The question is at which pressure the mean nearest-neighbour distance of Pt2Si (I4/mmm) reaches 2.4561 Å, within 0.0020 Å. I approached it with r2SCAN calculations in VASP. It should be said that the calculations are restricted to 0, 2.5, 5 and 10 GPa.

At 0 GPa, the calculation gives 2.4733 Å. At this point the result is too high. It is known that pressure usually brings the atoms closer together, so the search moves to 2.5 GPa. This gives 2.4643 Å. Linearly, the target would be reached at about 4.8 GPa. The nearest setting available is 5 GPa, and it yields 2.4558 Å. With the result inside the tolerance, the search stops at this point.